**Screening films that contain germanium for a given ionisation energy**

We search 9 films that contain germanium for an ionisation energy of 4.532 eV, within 0.100 eV. Each candidate is calculated in turn with AM05 in SIESTA 5.4.2. The crystal structures had been relaxed with PBEsol before these calculations. The band gap of each candidate is known from earlier calculations. The values are listed below.

| candidate | crystal structure | film | band gap (eV) |
|---|---|---|---|
| Si3Ge2(001) | C2/m | 5.3 Å, H-capped | 2.26 |
| GeSn4Te4Se(11-20) | R3m | 4.3 Å | 0.77 |
| ZrGeO4(001) | – | 10 Å, O at the surface | 3.74 |
| GeO2(110) | rutile | 6.3 Å | 1.79 |
| ZrGeSO3(001) | – | 10 Å, S at the surface | 1.06 |
| SiGe(110) | zinc blende | 5.9 Å, H-capped | 1.59 |
| Ge3TeSeS(11-20) | P3m1 | 4.0 Å | 1.09 |
| Ge2SnSe3(11-20) | P3m1 | 4.0 Å | 1.06 |
| Ge2PNO(010) | Cc | 6.2 Å | 1.32 |

The choice follows a trend seen in earlier results for films that contain germanium. Those with a larger band gap mostly have a higher ionisation energy. The first candidate is Si3Ge2(001). Its ionisation energy comes out at 5.122 eV. This lies above the target. We therefore try GeO2(110), whose band gap is smaller, at 1.79 eV. Its result is 7.882 eV. This result goes the wrong way. By the rule of thumb, GeO2(110) should have come closer. Clearly the band gap is not the only factor. The search continues. Since the result is too high, ZrGeSO3(001) comes next. Its band gap of 1.06 eV is smaller. The calculation gives 5.740 eV. Since the result is too high, GeSn4Te4Se(11-20) comes next. Its band gap of 0.77 eV is smaller. The calculation gives 4.447 eV. The crystal matches the target within the tolerance. The search ends.